Calculations with PBE in CP2K determine at which pressure the lattice parameter a of NbC (rock salt) reaches 4.486 Å within 0.002 Å. Calculations are available only at 0, 2.5, 5 and 7.5 GPa.

The calculation at 0 GPa comes first and gives 4.498 Å. The result is too high. It is known that pressure usually shortens the lattice parameters, which points to 2.5 GPa. The run at 2.5 GPa gives 4.486 Å. The target of 4.486 Å is thus met within tolerance, after two runs.